**GeSn2Te4 (C2/m): finding the share of Te replaced by Se that gives the wanted formation energy**

To find the share of Te replaced by Se at which the formation energy of GeSn2Te4 (C2/m) comes to −0.1933 eV/atom, give or take 0.0070 eV/atom, I did a series of r2SCAN runs in the unnamed plane-wave code. The only settings available for runs are 0, 25, 50, 75 and 100 %.

I began with 25 % and got −0.1721 eV/atom.

That is too high, and one run does not show which way to go, so I tried 50 %. It gives −0.1885 eV/atom.

That is within the tolerance, so the search ends here.